### Dependence of the band gap of TaVO5 (P2/m) on the pressure and choice of a working point

We look for the pressure that brings the band gap of TaVO5 (P2/m) to 2.55 eV within 0.02 eV, calculating with GLLB-SC in GPAW. Before these calculations, the crystal structures had been relaxed with PBEsol. We can perform runs at 0, 5, 10 and 15 GPa, but at no other settings.

Run 1 is made at 10 GPa. It gives 2.47 eV.

The value is too low so far. To learn how it responds, the next run is at 5 GPa, giving 2.36 eV.

From the last two results a linear estimate of 13.6 GPa follows. The nearest available setting to this is 15 GPa, which gives 2.56 eV.

With this the target of 2.55 eV is met within the tolerance, and the search is complete.

Each run mentioned above appears once in the table below, in the order of execution.

| pressure (GPa) | band gap (eV) |
|---|---|
| 10 | 2.47 |
| 5 | 2.36 |
| 15 | 2.56 |